## Adjusting the biaxial strain in the (001) plane until Cu3Ag3Sn2 (Pm) has the required density

I looked for the biaxial strain in the (001) plane at which the density of Cu3Ag3Sn2 (Pm) hits 9.063 g/cm³ (tolerance 0.020 g/cm³), using MACE-MPA-0 in MACE 0.3.16. Runs are only available at -3, -1.5, 0, +1.5 and +3 %.

Starting at 0 %: 9.210 g/cm³. The value is too high, and since stretching a crystal usually lowers its density, the next run uses +3 %. It gives 8.911 g/cm³. A straight line through the last two runs reaches the target at about +1.5 %. The nearest available setting is +1.5 %, which gives 9.070 g/cm³. That is close enough, so the search stops after three runs.

Every run above is in the table below, in the order it was made.

| strain (%) | density (g/cm³) |
|---|---|
| 0 | 9.210 |
| 3 | 8.911 |
| 1.5 | 9.070 |